## Target band gap of PbTiO3 (P4mm) and the corresponding shear strain between [001] and [110]

A band gap of 1.893 eV, within 0.002 eV, was sought for PbTiO3 (P4mm) by varying the shear strain between [001] and [110]. All runs were performed with rVV10 in the unnamed plane-wave code. The settings available for the runs are limited to 0, +2.25, +4.5 and +6.75 %.

At 0 %, the first calculation yielded 1.888 eV.

With the first run placed at the end of the range and its value found to be too low, the settings on one side were excluded. The calculation at +4.5 % followed and gave 1.930 eV.

With the target enclosed by the runs at 0 % and +4.5 %, the setting +2.25 % was chosen in between. It yielded 1.900 eV.

Between 0 % and +2.25 %, two neighbouring settings, the target of 1.893 eV is passed, but neither result lies within the tolerance. The nearer one belongs to 0 % and amounts to 1.888 eV. On a straight line between the two, the target would be reached at about +0.9 %.